Our question: at what biaxial strain in the (001) plane does the band gap of LaInO3 (Pnma) reach 2.782 eV, within 0.010 eV? We answer it with PBEsol calculations in VASP 6.6.1. The available settings are -1.2, 0, +1.2 and +2.4 %. No values in between can be computed here.

First try: 0 %. This gives 2.869 eV. That is too high. One run does not tell us which way to go. So we make a second run, at +1.2 %. It gives 2.782 eV. That meets the tolerance. No further runs are needed.